The goal was to identify which of 11 films with (11-20) faces has an ionisation energy of 5.89 eV to within 0.06 eV. For this purpose, the ionisation energy was calculated with r2SCAN in GPAW 26.7.0, one candidate after another. Prior to these calculations, the crystal structures were relaxed with PBE. Values of the band gap for all candidates are available from earlier calculations and are listed below.

```
candidate       crystal structure             film  band gap (eV)
RbKH2(11-20)                 R-3m            8.3 Å           2.95
Si3Sn(11-20)                  R3m  8.1 Å, H-capped           1.39
GaAlP2(11-20)                 R3m            7.8 Å           1.67
AlGaSbP(11-20)               P3m1            8.3 Å           1.47
LiGaAsI(11-20)                R3m           12.4 Å           1.37
Li4CdP2(11-20)               R-3m            8.7 Å           1.26
CuAgCl2(11-20)               P3m1            7.9 Å           1.63
GaAs(11-20)              wurtzite           10.1 Å           1.49
SiGe(11-20)              wurtzite  3.9 Å, H-capped           3.28
Al2BiAs(11-20)                R3m            8.6 Å           0.99
MgCdTe2(11-20)               P3m1            7.0 Å           2.56
```

Earlier results for films with (11-20) faces show that those with a larger band gap mostly also have a higher ionisation energy, and this trend guided the choice among the candidates. We began with LiGaAsI(11-20), for which the calculation yields 5.24 eV. The value falls short of the target, and we therefore selected GaAlP2(11-20), whose band gap of 1.67 eV is larger. Its calculation gives 5.87 eV. This candidate is accordingly the crystal in question, which brought the search to an end.